### Mg2SnO4 (spinel): adjusting pressure to reach a set minimum direct gap

Task: find the pressure at which the minimum direct gap of Mg2SnO4 (spinel) reaches 2.05 eV, within 0.01 eV. Calculations with PBEsol in VASP answer this. Runs are possible only at 0, 2.5, 5 and 10 GPa.

A first calculation at 0 GPa returns 1.98 eV.

Run one took an extreme setting and fell short. Settings on one side are all that is left. Trying 2.5 GPa gives 2.05 eV.

Close enough to 2.05 eV. The search stops after two runs.